Search among crystals of space group Cm that contain carbon for a specified minimum optical phonon frequency

The aim is to find which of 13 crystals of space group Cm that contain carbon has a minimum optical phonon frequency of 135.2 cm⁻¹, to within 3.0 cm⁻¹. The minimum optical phonon frequency is calculated for one candidate at a time with GFN1-xTB in tblite 0.8.0.

The candidates and their mean nearest-neighbour distance, as obtained in earlier calculations, are tabulated below.

```
candidate   mean nearest-neighbour distance (Å)
Si3PbC4                                   1.958
Si4SnC5                                   1.925
Si6SnC                                    2.207
NbSi3Ge2C2                                2.101
Si5Ge4SnC2                                2.156
HfTaSi8C10                                1.941
Si2Ge3C5                                  1.847
SiSnC8                                    1.634
Si5PbC6                                   1.942
TaSi3Ge3C                                 2.137
Ti5WC3                                    2.082
HfSi4C5                                   1.944
Si3Ge2SnC2                                2.081
```

The choice is guided by earlier results for crystals of space group Cm that contain carbon, in which a larger mean nearest-neighbour distance usually accompanies a lower minimum optical phonon frequency.

Starting with Si5PbC6 gives a minimum optical phonon frequency of 102.1 cm⁻¹. The result lies below the target. The next choice, Si2Ge3C5, has a smaller mean nearest-neighbour distance of 1.847 Å and gives 140.3 cm⁻¹. A straight line through the two most recent results gives an estimated mean nearest-neighbour distance of 1.860 Å for the target. Si4SnC5, whose mean nearest-neighbour distance of 1.925 Å is the nearest available, gives 135.4 cm⁻¹. This is the crystal that was sought, and the search ends here.